**Pressure as a handle on the minimum direct gap of Li5NCl2 (R-3m)**

For Li5NCl2 (R-3m), the task is to tune the pressure until the minimum direct gap is 3.421 eV to within 0.030 eV. The calculations were done with HSEsol in VASP 6.6.1. Before these calculations, the structures had been relaxed with PBEsol, which is another method. Only 0, 3, 6 and 12 GPa are available as settings for the runs, so intermediate values can't be checked directly.

At 0 GPa, the first calculation comes out at 3.142 eV. Since the first run used an extreme setting and its value was too low, the search can only move one way from there. The next run, with 6 GPa, gave 3.665 eV.

From the last two runs, a linear estimate gives about 3.2 GPa. The next run is at 3 GPa, the closest setting available, and it gives 3.417 eV. This one is inside the tolerance, which ends the search.

All of the runs mentioned so far are collected here, oldest first:

| pressure (GPa) | minimum direct gap (eV) |
|---|---|
| 0 | 3.142 |
| 6 | 3.665 |
| 3 | 3.417 |